# Identifying a crystal among crystals that contain magnesium with a required Young's modulus

The aim is to find, among 12 crystals that contain magnesium, a crystal whose Young's modulus is 47 GPa to within 3 GPa. Candidates are calculated one after another using PET-MAD-S 1.6 in UPET 0.3.1. Previous calculations give the following volumes per atom for the candidates.

```
candidate	volume per atom (Å³)
Mg6SbAs3 (Cm)	22.60
MgAg2GeTe4 (I-4)	31.92
MgAgP (P4/nmm)	17.63
MgZnO2 (Pmm2)	11.82
MgAl2As2 (R-3m)	21.51
Mg2Zn3HgTe6 (P3m1)	31.33
SrMg2Bi2 (P-3m1)	32.42
MgV3Cu3Pd (P4mm)	13.55
MgCdGe2P4 (I-4)	22.34
Mg5HgTe3S3 (P3m1)	28.44
MgSiSbAs (I2_12_12_1)	26.68
Mg3Zn6Cd3Se4S8 (Cm)	22.83
```

In earlier results for crystals that contain magnesium, the volume per atom and the Young's modulus mostly move in opposite directions, so that a larger volume per atom tends to accompany a lower Young's modulus. This informs the choice of candidate. The search starts with MgCdGe2P4, and the result is 86 GPa. The result is too high, so a crystal with a larger volume per atom is taken next: Mg2Zn3HgTe6, with a volume per atom of 31.33 Å³. It gives 45 GPa. With this result inside the tolerance, the crystal is identified and the search stops.